Among 9 crystals that contain aluminium, I looked for one with a density of 3.77 g/cm³ (within 0.20 g/cm³), calculating candidates one by one with MACE-MPA-0 in MACE.

The candidates and their known mean atomic masses are as follows.

```
candidate              mean atomic mass (u)
TaAl8CuRh2 (Cmmm)                      55.5
TiAlWC (R3m)                           67.7
AlInSe3 (R3c)                          75.7
AlGaIn2S6 (P-6m2)                      51.9
AlCu3 (Fm-3m)                          54.4
Al4GaAs4P (R3m)                        50.8
MgZnAl2Ga2O8 (Imm2)                    29.4
AlCu5Hg2 (I4/mmm)                      93.2
AlCoGe (half-Heusler)                  52.8
```

Earlier results for crystals that contain aluminium show that those with a higher mean atomic mass mostly also have a higher density, and this is used to guide the choice of candidates. The calculation for AlCu5Hg2, the first candidate, gives 10.56 g/cm³. Since the result is above the target, I chose a crystal with a lower mean atomic mass, namely Al4GaAs4P (50.8 u), which gave 3.69 g/cm³. This crystal is therefore the one that was sought.